**Searching crystals that contain copper for a target maximum instantaneous d-shell moment**

The target is a maximum instantaneous d-shell moment of 3.627 μB, with a tolerance of 0.100 μB. We compute candidates from 15 crystals that contain copper one after the other, using PBEsol+DMFT in w2dynamics. A relaxation with PBEsol precedes these calculations and fixes the structures. DMFT describes the paramagnet at 600 K.

Before the search starts, we list the maximum lasting d-shell moment of each candidate from earlier calculations.

| candidate | structure | max. lasting moment of a d shell (μB) |
|---|---|---|
| FeCu7 | Fm-3m | 2.36 |
| CoCu | CsCl type | 1.13 |
| BaCu3O4 | Cmmm | 0.44 |
| AlNiCuIr | Pmmm | 0.07 |
| CuS | zinc blende | 0.03 |
| AlCoCuRu | P4mm | 0.51 |
| YCuO3 | cubic perovskite | 0.09 |
| MnCu2SnS4 | I-4 | 4.37 |
| CrCu5 | Cmmm | 4.01 |
| MnInCu4 | P6_3mc | 3.68 |
| Zn3CuS4 | P-43m | 0.05 |
| CuO | rock salt | 0.92 |
| TiCu | Pmma | 0.30 |
| Co3Ni4Cu | P2/m | 1.13 |
| CoCuPdPt | Pmmm | 1.80 |

Among crystals that contain copper, a larger maximum lasting d-shell moment mostly goes with a larger maximum instantaneous d-shell moment, according to earlier results. We use this to pick the next candidate.

1. The first candidate is CrCu5, and its maximum instantaneous d-shell moment comes out as 4.144 μB.
2. Since the result is too high, we go to a smaller maximum lasting d-shell moment: MnInCu4, at 3.68 μB, gives 3.783 μB.
3. Too high. Next comes FeCu7, with a smaller maximum lasting d-shell moment of 2.36 μB. We obtain 2.570 μB.

The search ends here without a match. The results so far and the search rule place the wanted maximum lasting d-shell moment between 2.36 μB and 3.68 μB, but none of the untried candidates falls in that range. The closest value comes from MnInCu4, at 3.783 μB.